Selection among crystals that contain iridium by maximum zone-centre phonon frequency without LO shift

This memo records a search among 13 crystals that contain iridium for a maximum zone-centre phonon frequency without LO shift of 416.13 cm⁻¹ within 8.00 cm⁻¹, calculating one candidate at a time with SevenNet-l3i5 in SevenNet.

Known mean nearest-neighbour distances of the candidates, from earlier calculations, are as follows.

| candidate | structure | mean nearest-neighbour distance (Å) |
|---|---|---|
| CuPtIrRu | P4mm | 2.6809 |
| CoNiCuIr | P3m1 | 2.4752 |
| AlNiCuIr | R3m | 2.4700 |
| Li4IrRuO6 | C2 | 2.0628 |
| AlCu2Ir | Cmmm | 2.5341 |
| IrRu5 | R32 | 2.6716 |
| IrRu11 | Pmm2 | 2.6667 |
| AlCoCuIr | P3m1 | 2.5417 |
| CuIr | C2/m | 2.4799 |
| Co3IrSi8 | Cmmm | 2.3191 |
| AlCoCuIr | I-4m2 | 2.5784 |
| TiIr7 | Fm-3m | 2.7321 |
| Pd3IrSi4 | P4mm | 2.4683 |

Guide for crystals that contain iridium: a larger mean nearest-neighbour distance mostly means a lower maximum zone-centre phonon frequency without LO shift, according to earlier results.

First run: AlCoCuIr (I-4m2), giving 287.50 cm⁻¹. The result is below the target, so the next candidate has a smaller mean nearest-neighbour distance: Co3IrSi8, at 2.3191 Å. It gives 379.63 cm⁻¹. Since the value falls short of the target, Li4IrRuO6 is chosen next for its smaller mean nearest-neighbour distance of 2.0628 Å. Result: 557.69 cm⁻¹. The mean nearest-neighbour distance window set by the results and the search rule, 2.0628 Å to 2.3191 Å, contains no untried candidate, so the search ends without a match. The closest result was for Co3IrSi8, which gave 379.63 cm⁻¹.